We search among 10 crystals that contain phosphorus for one with an effective electron mass of 0.848 mₑ within 0.010 mₑ, computing one candidate after the other with PBE+D3 in Quantum ESPRESSO 7.5. The structures come from a prior relaxation with PBEsol.

Earlier calculations supply the band gap for all candidates. We list them in the table below.

\begin{tabular}{lrr}
\hline
candidate & structure & band gap (eV) \\
\hline
Ga2AsP & P-4m2 & 1.1 \\
AlBP2 & R3m & 0.5 \\
AlGaAsP & Pmm2 & 1.3 \\
LiPF6 & R-3 & 8.0 \\
Al3In4As4P3 & R3m & 0.5 \\
Mg3P2 & P-3m1 & 1.2 \\
Li5PO & F-43m & 0.7 \\
Al2AsP & P-4m2 & 1.2 \\
Al2AsP & R3m & 1.4 \\
AlInP2 & R3m & 1.4 \\
\hline
\end{tabular}

We let earlier results guide the choice: for crystals that contain phosphorus, the effective electron mass is mostly larger where the band gap is larger. A first calculation for Mg3P2 yields 0.339 mₑ. That is too low, so we take a crystal with a larger band gap: Al2AsP (R3m), with 1.4 eV. It gives 0.321 mₑ. With Al2AsP (R3m), the value moves the wrong way, which shows that the band gap is not the only factor. We keep searching. We need a larger band gap and take LiPF6, with 8.0 eV. It returns 0.854 mₑ. This meets the target 0.848 mₑ, so this crystal is the one we look for. The search ends after three runs.